I wanted to find out which of 12 crystals of three elements had a density of 3.92 g/cm³, within 0.10 g/cm³. The candidates were calculated one at a time with LDA in SIESTA.

The table below gives the mean atomic mass of every candidate, which was known before the search.

| candidate | mean atomic mass (u) |
|---|---|
| InSb3Te6 (Pm) | 124.57 |
| ZrSn3O6 (P4/mmm) | 54.33 |
| BaZrN2 (R-3m) | 64.14 |
| TiSnS4 (P-3m1) | 49.14 |
| Sc4SN3 (Pm-3m) | 31.74 |
| MgTiO3 (I4/mcm) | 24.03 |
| In2AsN (P3m1) | 79.64 |
| NiWSi4 (C2/m) | 59.15 |
| TaAsO4 (Cmmm) | 53.31 |
| AlIn4N5 (R3m) | 55.63 |
| ScAl5N6 (R32) | 21.99 |
| NiPtS2 (R3m) | 79.47 |

For crystals of three elements, earlier results had shown that a higher mean atomic mass mostly went with a higher density. The next candidate was chosen with this in mind.

For the first candidate, ZrSn3O6, the density was 6.67 g/cm³.

Since the result was above the target, I moved to a lower mean atomic mass and took MgTiO3 (24.03 u). This gave 3.96 g/cm³.

Since this was close enough to 3.92 g/cm³, this crystal was the one looked for and the search ended after two runs.